The target is a strain normal to the plane of 3.074 % for Si (Ia-3), with a tolerance of 0.300 %, and the setting to be varied is the biaxial strain in the (001) plane. The calculations are done with EDIP in LAMMPS. It should be kept in mind that the runs are restricted to the settings -2, -1, +1 and +2 %.

The first calculation, at -1 %, gives 1.637 %.

A crystal that is stretched in a plane usually gets thinner across it, as is known from physics. With the current value too low, this fixes the side on which the next setting lies, and -2 % was therefore run. Its result was 3.158 %.

The value now agrees with the target of 3.074 % within the tolerance, and the search is complete after two runs.